Among 13 crystals of three elements, we want the one that reaches a minimum direct gap of 0.79 eV, within 0.10 eV. We compute the minimum direct gap with PBE in Quantum ESPRESSO, one crystal after another. From earlier calculations we already have the mean nearest-neighbour distance of each candidate, and we put them in a table.

| candidate | structure | mean nearest-neighbour distance (Å) |
|---|---|---|
| Pb5TeS4 | C2/m | 2.99 |
| Be2TeS | P-4m2 | 2.24 |
| Na4SiO4 | P-1 | 1.97 |
| Al5Sb2P3 | R3m | 2.44 |
| K2SnTe3 | Cmce | 3.06 |
| LaAuO2 | R-3m | 2.13 |
| Ba3WO6 | Fm-3m | 2.25 |
| Zn3CdTe4 | P3m1 | 2.70 |
| Si5GeN8 | R-3m | 1.83 |
| KNbO3 | Amm2 | 2.08 |
| HfTiO4 | I-4m2 | 2.00 |
| Zn3SiO5 | R3m | 1.82 |
| Ag3I2Br | P-6m2 | 3.02 |

For crystals of three elements, earlier results tell us something useful: when the mean nearest-neighbour distance is larger, the minimum direct gap is mostly smaller. So we let the mean nearest-neighbour distance steer the search.

1. Our first calculation, for Pb5TeS4, gives a minimum direct gap of 0.59 eV.
2. That is too low, so we pick a crystal with a smaller mean nearest-neighbour distance: Zn3CdTe4, at 2.70 Å, which gives 0.77 eV.

This crystal meets 0.79 eV, and we need to look no further.